The question addressed here is what biaxial strain in the (110) plane gives SiO2 (I-4) a minimum direct gap of 7.321 eV, to within 0.010 eV. Each step is a calculation with HSE06@PBE, carried out in GPAW. The calculations use structures previously relaxed with a different method, PBE. The available settings are limited to -1.5, -0.75, 0, +0.75 and +1.5 %.

The search begins at 0 %, which yields 7.438 eV.

The value is above the target. With only one point the direction is unclear, so -0.75 % is tried next, giving 7.488 eV.

From a linear estimate the target should lie at roughly +1.75 %. The run is made at +1.5 %, the closest available setting, and returns 7.326 eV.

As this is close enough to the target of 7.321 eV, no further runs were needed.